**Finding the biaxial strain in its plane that gives Sb2S3 (single layer) its wanted electron affinity**

At which biaxial strain in its plane does the electron affinity of Sb2S3 (single layer) reach 4.593 eV, within 0.010 eV? Calculations with revPBE+D3(BJ) in CP2K 2026.2 answer this. Only the settings 0, +0.8, +1.6 and +2.4 % are available for a run, and the search stays within them.

A first run at 0 % returns 4.369 eV.
The search starts at the end of the available range, but the value there is too low. As a result, every remaining candidate lies on one side, and +0.8 % comes next. It yields 4.440 eV.
A linear estimate from the last two runs puts the target near +2.52 %. We run the nearest available setting, +2.4 %, and obtain 4.594 eV.
With 4.594 eV at +2.4 %, the result lies close enough to 4.593 eV, and the search ends after three runs.